Which of 10 crystals that contain oxygen has a minimum direct gap of 5.859 eV, within 0.200 eV? The minimum direct gap is calculated for one candidate at a time with WC in ABINIT 10.8.3. The candidates and their known mean atomic masses:

| candidate | mean atomic mass (u) |
|---|---|
| SnO2 (P3_121) | 50 |
| PbTiO3 (Amm2) | 61 |
| Ba2ZrTiO6 (Fm-3m) | 51 |
| CaSiO3 (cubic perovskite) | 23 |
| SiO2 (C222_1) | 20 |
| KTaO3 (cubic perovskite) | 54 |
| AlBiO3 (cubic perovskite) | 57 |
| TiSiO4 (F-43m) | 23 |
| BaTiO3 (R3m) | 47 |
| SiO2 (P3_121) | 20 |

Earlier results for crystals that contain oxygen show that those with a higher mean atomic mass mostly have a smaller minimum direct gap. This guides the choice.

CaSiO3 is calculated first and gives 5.022 eV.

Since the value falls short of the target, we pick SiO2 (C222_1), with a lower mean atomic mass of 20 u. Its result is 5.739 eV.

This is the crystal the search was looking for. It took two runs.